Which of the crystals of space group Pm-3n has the required volume per atom

Using the unnamed code at the PBEsol level, we looked for a crystal among 11 crystals of space group Pm-3n whose volume per atom is 9.95 Å³, within 0.70 Å³, one calculation at a time.

The candidates with their known mean atomic mass:

| candidate | mean atomic mass (u) |
|---|---|
| BN | 12 |
| V3Au | 87 |
| GaAs | 72 |
| Y | 89 |
| Mn | 55 |
| GaN | 42 |
| AlN | 20 |
| SiC | 20 |
| Nb3Au | 119 |
| Zn | 65 |
| V3Ga | 56 |

The choice is guided by earlier results for crystals of space group Pm-3n: in these, a higher mean atomic mass usually comes with a larger volume per atom.

The search starts with Nb3Au, giving 17.32 Å³.

Above the target, hence a lower mean atomic mass: V3Au, with 87 u, gives 13.90 Å³.

From the last two runs, a linear estimate points to a mean atomic mass of about 50 u. Mn, with 55 u, is closest among the rest and yields 10.40 Å³.

This is the crystal sought, so the search ends here.